## How the biaxial strain in the (010) plane changes the minimum direct gap of GaInS3 (Cmc2_1)

The target is a minimum direct gap of 2.418 eV for GaInS3 (Cmc2_1). A deviation of up to 0.020 eV is acceptable. We change the biaxial strain in the (010) plane and calculate with r2SCAN+D3(BJ) in the unnamed plane-wave code. Keep in mind that only a few settings are available. They are -1.5, -0.75, 0, +0.75 and +1.5 %.

At +1.5 %, the first calculation yields 2.131 eV.

A result that is too low at the outermost setting leaves only one direction open. The subsequent run therefore used 0 %, for which the value was 2.418 eV.

The result is close enough to the target of 2.418 eV. We can stop the search now.